The biaxial strain in the (100) plane at which TiTa4WC6 (C2/m) reaches a given strain normal to the plane

The runs below search for the biaxial strain in the (100) plane that gives TiTa4WC6 (C2/m) a strain normal to the plane of 1.16 %, allowing 0.20 % either way. They were done with PET-MAD-S 1.6 in UPET. Calculations exist at -2.4, -1.2, +1.2 and +2.4 %. Settings in between were not run.

At -2.4 %, the first calculation gives 2.24 %. Because a crystal that is stretched in a plane usually gets thinner across it, a value that is too high tells us which side to search next. The next setting is -1.2 %, with a result of 1.14 %. Since this falls within the tolerance, the search is complete.